Identifying a crystal with a chosen band gap among crystals of space group I-42d

Using r2SCAN+rVV10 in VASP, we calculate the band gap of 11 crystals of space group I-42d in sequence until one reaches 1.22 eV within 0.09 eV. All structures had been relaxed with PBEsol prior to these calculations.

The following table gives the known mean atomic mass of every candidate.

| candidate | mean atomic mass (u) |
|---|---|
| MgGeP2 | 40 |
| InAgSe2 | 95 |
| Y2AsPO8 | 34 |
| MgCdSe2 | 74 |
| ZnGeP2 | 50 |
| AgInTe2 | 119 |
| CdGeP2 | 62 |
| GaCuSe2 | 73 |
| GaAgTe2 | 108 |
| AlAgTe2 | 98 |
| MgCdS2 | 50 |

Earlier results for crystals of space group I-42d show that a higher mean atomic mass mostly goes with a smaller band gap, which guides the choice of candidates.

We start with MgGeP2, which gives 1.64 eV. Since the value lies above the target, we choose ZnGeP2, a crystal with a higher mean atomic mass (50 u). It returns 1.37 eV. The value is too high. Next comes CdGeP2, with a higher mean atomic mass of 62 u, giving 1.28 eV. This crystal meets the target of 1.22 eV within the tolerance, so the search stops here.